## Matching a target minimum direct gap of AlN (wurtzite) through adjustment of the biaxial strain in the (0001) plane

This section seeks the biaxial strain in the (0001) plane for which AlN (wurtzite) attains a minimum direct gap of 3.5 eV, allowing a deviation of 0.1 eV. The minimum direct gap is calculated with PBE using VASP. Runs were possible at 0, +1.5, +3 and +4.5 % only, and the discussion below is confined to these settings.

The first calculation, at 0 %, gives 4.1 eV.

With the initial run placed at the end of the range and its result lying above the target, every remaining candidate setting lies on a single side. Of these, +3 % is taken next, and it gives 3.5 eV. This lies within the tolerance, and the search therefore ends after two runs.